Matching a target bulk modulus within crystals that contain niobium

Which of 14 crystals that contain niobium has a bulk modulus of 246.3 GPa, within 5.0 GPa? Runs with PET-MAD-S 1.6 in UPET 0.3.1 test one candidate at a time. The formation energy of every candidate is known from earlier calculations:

```
candidate            formation energy (eV/atom)
NbV3Rh12 (Im-3m)                          −0.45
Ti3Ta2NbC6 (P3m1)                         −0.91
Ta2Nb2CN3 (Cm)                            −1.08
Hf2TaNbC4 (Imma)                          −0.93
ZrNbRuC (P-6m2)                           −0.50
ZrHf3Nb4N8 (P-6m2)                        −1.65
NbSiGe2Sn2C2 (P3m1)                        0.50
TaNbSi2 (R-3m)                            −0.17
TaNbP2 (Cm)                               −0.79
Ta2NbRu3 (P4/mmm)                         −0.33
TiNb2Si2 (P4/mbm)                         −0.80
Nb2Mo2Si7Ge (P4mm)                        −0.42
HfNb2C (P6_3/mmc)                         −0.43
Nb2WCN2 (C2)                              −0.83
```

Among crystals that contain niobium, a higher formation energy mostly goes with a lower bulk modulus, according to earlier results. We use this to choose the next candidate.

TiNb2Si2 is calculated first. The bulk modulus is 159.3 GPa. Too low. So the next candidate has a lower formation energy. This is Ta2Nb2CN3, at −1.08 eV/atom. Result: 274.9 GPa. A straight line through the last two results puts the target at a formation energy of about −1.01 eV/atom. Closest among those left is Hf2TaNbC4 (−0.93 eV/atom), which gives 250.5 GPa. It meets the target of 246.3 GPa within the tolerance. The search stops after three runs.